Candidates: 14 crystals with the cubic perovskite structure. The maximum zone-centre phonon frequency without LO shift of each is calculated in turn with PBEsol in Quantum ESPRESSO until one reaches 710.6 cm⁻¹ within 20.0 cm⁻¹. Candidate bulk moduli from earlier calculations are tabulated below.

| candidate | bulk modulus (GPa) |
|---|---|
| RbCdBr3 | 29.39 |
| NaCdCl3 | 35.69 |
| KMgF3 | 73.01 |
| MoPbO3 | 209.32 |
| TiGeO3 | 196.73 |
| SrMoO3 | 203.29 |
| BaPbO3 | 115.55 |
| NaZnF3 | 81.82 |
| BaSiO3 | 200.71 |
| LaGaO3 | 195.10 |
| KNbO3 | 192.23 |
| SrHfS3 | 82.39 |
| RbZnF3 | 79.29 |
| CaWO3 | 216.96 |

Among crystals with the cubic perovskite structure, bulk modulus and maximum zone-centre phonon frequency without LO shift mostly rise together in earlier results: a higher bulk modulus goes with a higher maximum zone-centre phonon frequency without LO shift. The search uses this.

First run: KMgF3, giving 465.3 cm⁻¹. The result is below the target, so the next candidate has a higher bulk modulus: LaGaO3, at 195.10 GPa. It gives 658.2 cm⁻¹. The last value is too low. Moving to a higher bulk modulus, the next candidate is CaWO3, with 216.96 GPa. It gives 716.7 cm⁻¹. CaWO3 meets the target with 716.7 cm⁻¹, after three runs.